Calculations in the unnamed plane-wave code with PBE are used here. They should find the strain along [001] under uniaxial stress at which MnFeB8 (P2/m) reaches a volume per atom of 7.16 Å³, within 0.01 Å³. The choice of settings is fixed. Calculations can be done at -3, -2, -1 and 0 %, and at no other values.

First try: 0 %. This gives 7.22 Å³.

We know that stretching a crystal usually gives it more volume. The current value is too high. This points to −2 % as the next setting. The result is 7.12 Å³.

The linear estimate from the last two runs is −1.2 %. Nearest to that is −1 %, which gives 7.17 Å³.

This is within the tolerance. The search ends.